## A search among crystals of space group P3m1 for a chosen maximum zone-centre phonon frequency without LO shift

The task is to identify, from 11 crystals of space group P3m1, a crystal whose maximum zone-centre phonon frequency without LO shift equals 761.20 cm⁻¹ within 20.00 cm⁻¹. I proceed candidate by candidate, calculating the maximum zone-centre phonon frequency without LO shift with PET-OMAD-S in UPET.

The table below gives the mean nearest-neighbour distance for each candidate, as obtained in earlier calculations.

```
candidate	mean nearest-neighbour distance (Å)
NbW2CN2	2.1643
AlGaInN3	1.9501
Y3Ga2InN6	2.0859
BaAlSiH	2.1416
NbSi2SnC2	2.0222
Ga4SbAs3	2.4775
Al4In2Sb5N	2.5092
Y3Sc2InN6	2.3342
TaW2Mo3N6	1.9673
Y3Al2InN6	2.0672
Cu2AgRu	2.5692
```

My choice is guided by earlier results for crystals of space group P3m1, in which those with a larger mean nearest-neighbour distance mostly show a lower maximum zone-centre phonon frequency without LO shift.

I began with Ga4SbAs3, for which the maximum zone-centre phonon frequency without LO shift comes out as 250.19 cm⁻¹. Too low. The next choice is therefore Y3Al2InN6, with a smaller mean nearest-neighbour distance of 2.0672 Å. Its result is 742.25 cm⁻¹. This is the crystal I was looking for, so the search ends here, after two runs.